A target effective electron mass among crystals of three elements

Which of these 16 crystals of three elements has an effective electron mass of 0.34 mₑ, within 0.02 mₑ? We find out by calculating one candidate after another with GLLB-SC in GPAW 26.7.0. All structures were first relaxed with r2SCAN. The calculations here then started from them.

For every candidate, the minimum direct gap is available from earlier calculations. They are listed below.

```json
[
  {"candidate": "Sr2Cl2O", "structure": "Cmmm", "minimum direct gap (eV)": 7.484},
  {"candidate": "Si3Ge3N8", "structure": "C2", "minimum direct gap (eV)": 4.861},
  {"candidate": "Ca2PF", "structure": "P-3m1", "minimum direct gap (eV)": 2.291},
  {"candidate": "Si10GeSn", "structure": "Cm", "minimum direct gap (eV)": 1.222},
  {"candidate": "BeHgS2", "structure": "R3m", "minimum direct gap (eV)": 1.845},
  {"candidate": "SnSeS", "structure": "I2_12_12_1", "minimum direct gap (eV)": 3.002},
  {"candidate": "Si14GeSn", "structure": "P-42m", "minimum direct gap (eV)": 0.619},
  {"candidate": "CdHgS2", "structure": "Cm", "minimum direct gap (eV)": 1.101},
  {"candidate": "InTlS2", "structure": "R-3m", "minimum direct gap (eV)": 2.013},
  {"candidate": "Zn4TeS3", "structure": "Cm", "minimum direct gap (eV)": 1.721},
  {"candidate": "YAl3O6", "structure": "R3", "minimum direct gap (eV)": 8.604},
  {"candidate": "Y2PF3", "structure": "Cmmm", "minimum direct gap (eV)": 2.931},
  {"candidate": "CdPbTe2", "structure": "I4/mcm", "minimum direct gap (eV)": 0.934},
  {"candidate": "Ca2MgS3", "structure": "P-3m1", "minimum direct gap (eV)": 5.531},
  {"candidate": "ZnCdSe2", "structure": "P3m1", "minimum direct gap (eV)": 1.513},
  {"candidate": "Ge2SiN4", "structure": "Cc", "minimum direct gap (eV)": 4.388}
]
```

For crystals of three elements, earlier results point one way: a larger minimum direct gap mostly comes with a larger effective electron mass. The choice of candidate follows this.

Ge2SiN4 first. Its effective electron mass is 0.30 mₑ. Too low, so we go to a larger minimum direct gap: Si3Ge3N8 (4.861 eV), which gives 0.35 mₑ. Si3Ge3N8: 0.35 mₑ, on target. In total, two runs.